A target band gap among crystals that contain magnesium

Below, 10 crystals that contain magnesium are examined one at a time until one has a band gap within 0.2 eV of 4.4 eV. Each band gap is calculated with PBE0 in the unnamed plane-wave code. The atomic positions and cell shapes were taken from a prior relaxation with PBEsol.

The following table lists the known mean atomic mass of each candidate.

| candidate | structure | mean atomic mass (u) |
|---|---|---|
| MgF2 | rutile | 20.8 |
| MgZnO2 | R3m | 30.4 |
| Mg3ZnO4 | Pm-3m | 25.3 |
| MgZn3O4 | Pm-3m | 35.6 |
| MgSiO3 | Ibam | 20.1 |
| MgSc2ZrO6 | P4/mmm | 30.1 |
| MgZnSi2O6 | I222 | 24.2 |
| MgZnTe2 | R3m | 86.2 |
| MgGaInO4 | R3m | 39.0 |
| Mg2GeO4 | P-3m1 | 26.5 |

Earlier results for crystals that contain magnesium show that those with a higher mean atomic mass mostly have a smaller band gap. This guides the choice of the next candidate. We start with MgZnSi2O6. Its band gap is 6.6 eV. The result lies above the target, so the search moves to a higher mean atomic mass. MgGaInO4, at 39.0 u, gives 4.4 eV. That matches the target of 4.4 eV, so this crystal is the one sought.